For BN (zinc blende), the pressure yielding a volume per atom of 5.909 Å³ to within 0.005 Å³ is sought. PBE calculations with VASP are used for this purpose. The accessible settings were limited to 0, 1.5, 3 and 6 GPa, and no intermediate values were considered.

The first run, at 0 GPa, gives 5.957 Å³. Because pressure lowers the volume per atom and the current value was too high, 1.5 GPa was chosen for the next run, giving 5.934 Å³. A linear estimate from the last two runs places the target near 3.1 GPa, so the closest available setting, 3 GPa, is used next and yields 5.910 Å³. This result is within the tolerance, so the search was concluded.

The runs are summarized below in chronological order.

```json
[
  {"pressure (GPa)": 0, "volume per atom (Å³)": 5.957},
  {"pressure (GPa)": 1.5, "volume per atom (Å³)": 5.934},
  {"pressure (GPa)": 3, "volume per atom (Å³)": 5.910}
]
```